## Worked exercise: searching crystals that contain calcium for a given effective electron mass

There are 11 candidates, all of them crystals that contain calcium. We want one with an effective electron mass of 0.476 mₑ, accurate to 0.030 mₑ. The calculations use PBE, run in VASP. Earlier calculations provide one number per candidate, the band gap. The table shows them.

| candidate | band gap (eV) |
|---|---|
| Sr2CaMoO6 (Fm-3m) | 2.049 |
| CaZnSe2 (P3m1) | 1.267 |
| BaSrCaMgSn2O8 (P3m1) | 2.049 |
| CaMoGeO6 (P312) | 1.889 |
| Ba2CaHf3O9 (P4/mmm) | 3.583 |
| Ca2Zn3O5 (Immm) | 0.535 |
| CaPbTe2 (P4/mmm) | 1.090 |
| Ca2PbF6 (P-3m1) | 4.825 |
| CaGa2Si2O8 (P-3c1) | 3.836 |
| Ca3In2N4 (C2/c) | 0.843 |
| CaCdF4 (Pmmn) | 4.132 |

Among crystals that contain calcium, a larger band gap mostly goes with a larger effective electron mass. This is known from earlier results. It helps us choose the next candidate. A first calculation for CaZnSe2 yields an effective electron mass of 0.143 mₑ. We are below the target. We therefore move to a larger band gap. The candidate Ba2CaHf3O9 has 3.583 eV and gives 0.485 mₑ. This lies within the tolerance. The search therefore stops at this crystal.